The goal here is to find, among 11 crystals of space group P2_1/m, a crystal with a volume per atom of 15.182 Å³, within 0.500 Å³. Each candidate is calculated separately with r2SCAN in the unnamed plane-wave code.

Here are the candidates with their mean atomic mass, which is known in advance.

```
candidate	mean atomic mass (u)
Si3Sn	50.74
CuAg2Sn	99.50
Pt2SiGe	122.72
LiSbS2	48.21
Ti2BC	29.64
Ti2NiPdSi2	52.84
Si3C	24.07
Mg2CdO3	34.84
Ti2CuRu	65.09
In3BiS6	74.58
Sb2Te2Se	115.54
```

Earlier results for crystals of space group P2_1/m show that those with a higher mean atomic mass mostly have a larger volume per atom. We use this to guide the choice of the next candidate. A first calculation for CuAg2Sn gives 17.325 Å³. Since the result is above the target, we look for a lower mean atomic mass. Ti2CuRu, at 65.09 u, gives 14.707 Å³. This result meets the tolerance, so this crystal is the one we wanted.